The substitution energy of bismuth-doped crystals and the choice of a candidate

Which of 10 bismuth-doped crystals has a substitution energy of 1.493 eV, within 0.100 eV? The substitution energy is calculated with MACE-MPA-0 in MACE 0.3.16 for one candidate at a time. The distance to the site's neighbours of every candidate is known from previous calculations and is collected in the following table.

| candidate | crystal structure | defect | mean distance to neighbours (Å) |
|---|---|---|---|
| Nb2CN | R-3m | Bi-doped, cell of 28 atoms | 2.4806 |
| Si5Sn | I-4m2 | Bi-doped, cell of 30 atoms | 2.6785 |
| SiGe2Sn | R3m | Bi-doped, +3% biaxial strain in the (0001) plane, cell of 28 atoms | 2.7360 |
| Ca2Au2Pb | P4/mbm | Bi-doped, cell of 30 atoms | 3.5456 |
| Th2SbN2 | I4/mmm | Bi-doped, −2% biaxial strain in the (001) plane, cell of 25 atoms | 3.8831 |
| Si3Ge3N8 | Cc | Bi-doped, cell of 28 atoms | 2.1526 |
| AlAs | zinc blende | Bi-doped, cell of 54 atoms | 2.7049 |
| GaSe | – | Bi-doped, sheet, cell of 36 atoms | 2.7026 |
| MgZnCd2Te4 | Amm2 | Bi-doped, cell of 32 atoms | 2.8192 |
| ZnHgSe2 | P3m1 | Bi-doped, cell of 32 atoms | 2.7749 |

Earlier results for bismuth-doped crystals show that those with a larger distance to the site's neighbours mostly have a lower substitution energy. This relation guides the choice among the candidates.

Bi-doped AlAs is taken first, with a result of 1.679 eV. Since the value is too high, Bi-doped ZnHgSe2 is chosen next for its larger distance to the site's neighbours of 2.7749 Å. It yields 1.596 eV. To bring the value down, a crystal with a larger distance to the site's neighbours is needed. Bi-doped Ca2Au2Pb, with 3.5456 Å, gives -0.302 eV. By a linear estimate, a distance to the site's neighbours of about 2.8167 Å should meet the target. Among the remaining crystals, Bi-doped MgZnCd2Te4 lies nearest with 2.8192 Å. Its result is 1.535 eV. With this result the search is complete after four runs, and this crystal is the one sought.